**Locating the biaxial strain in the (111) plane at which Nb3Sb (Pm-3n) attains a given in-plane stress**

The biaxial strain in the (111) plane at which the in-plane stress of Nb3Sb (Pm-3n) attains 2.9 GPa, within 0.6 GPa, was located by means of r2SCAN calculations in VASP. Runs are available at -2, -1, +1 and +2 % and at no other settings.

We began at -1 %, which yielded -3.0 GPa.

The current result was too low, and given that more stretching needs more tensile stress, the appropriate next setting was +2 %. This run returned 5.2 GPa.

From a linear estimate through the last two runs, the target should be reached at roughly +1.2 %. At +1 %, the closest accessible setting, the value was 2.7 GPa.

With this value inside the tolerance, the search was concluded.